We determine the biaxial strain in the (0001) plane for which the volume per atom of Bi3Se4 (R-3m) comes to 29.14 Å³, within 0.02 Å³, by a sequence of calculations with rev-vdW-DF2 in VASP. At settings other than -3, -2, -1 and 0 %, no runs could be done.

A first run is made at -2 %. It gives 28.88 Å³. The current result is too low, and stretching a crystal usually gives it more volume. This fixes the side on which the next setting is chosen. At -1 % the calculation gives 29.00 Å³. Drawing a straight line through the two most recent results gives an estimate of about +0.2 %. At the nearest available setting, 0 %, the value is 29.13 Å³. The deviation from the target is now within the tolerance, and the search is concluded.